One candidate at a time, HSE06@PBE calculations in GPAW give the ionisation energy of 10 films that contain rubidium, until one reaches 2.9 eV within 0.1 eV. The crystal structures were relaxed beforehand with a different method, PBE. Earlier calculations provide the band gap for the candidates as follows.

```json
[
  {"candidate": "Rb2S3(100)", "crystal structure": "Cmc2_1", "film": "11.3 Å", "band gap (eV)": 2.41},
  {"candidate": "Rb2SnF6(10-10)", "crystal structure": "P-3m1", "film": "10.7 Å", "band gap (eV)": 7.64},
  {"candidate": "CsRbH2(11-20)", "crystal structure": "R-3m", "film": "4.4 Å", "band gap (eV)": 3.19},
  {"candidate": "Rb2K3F5(001)", "crystal structure": "–", "film": "14 Å, Rb at the surface", "band gap (eV)": 6.55},
  {"candidate": "RbKS(111)", "crystal structure": "–", "film": "9 Å, K at the surface", "band gap (eV)": 2.76},
  {"candidate": "RbAuBr3(010)", "crystal structure": "C2/m", "film": "11.2 Å", "band gap (eV)": 1.64},
  {"candidate": "CsRbAu2Se2(010)", "crystal structure": "–", "film": "11 Å, Rb at the surface", "band gap (eV)": 2.43},
  {"candidate": "Cs4RbF5(010)", "crystal structure": "C2/m", "film": "6.4 Å", "band gap (eV)": 5.77},
  {"candidate": "Rb2O(10-11)", "crystal structure": "R-3m", "film": "10.9 Å", "band gap (eV)": 1.58},
  {"candidate": "RbLaO2(11-20)", "crystal structure": "R-3m", "film": "5.6 Å", "band gap (eV)": 2.70}
]
```

Earlier results for films that contain rubidium show that those with a larger band gap mostly have a higher ionisation energy. The search uses this to choose the next candidate.

The first candidate is Rb2K3F5(001), with an ionisation energy of 7.2 eV. The result is too high, so the next candidate has a smaller band gap: RbAuBr3(010), with 1.64 eV. It gives 6.9 eV. Too high. The next candidate, Rb2O(10-11), has a smaller band gap of 1.58 eV and gives 2.9 eV. This crystal is the one that was looked for, and the search ends after three runs.